Among 9 crystals of four elements, one with a band gap of 4.1 eV is sought. The tolerance is 0.2 eV. Candidates are calculated one after another with r2SCAN in VASP. A prior relaxation with PBE provided the structures for these calculations.

The candidates and their known mean atomic mass are listed below.

```
candidate           mean atomic mass (u)
Rb2Sn2I3Cl3 (Pmmm)                    90
Rb3K3Ag2O2 (P4mm)                     62
BaSrZr2O6 (Fm-3m)                     50
PdPtSiGe (Pm)                        101
Sr2ZrHfO6 (C2/m)                      54
LaZnSbO (P4/nmm)                      86
Sn2Pb3SeS4 (R3m)                     107
ScTaPb2S6 (Pmna)                      83
KLaZr2O6 (Imm2)                       46
```

The choice of candidates is guided by earlier results. For crystals of four elements, those with a higher mean atomic mass mostly have a smaller band gap.

PdPtSiGe is calculated first. It gives 0.0 eV.

Too low a value calls for a lower mean atomic mass. The next candidate is Sr2ZrHfO6, at 54 u. The result is 4.3 eV.

This is within the tolerance. This crystal is the one sought.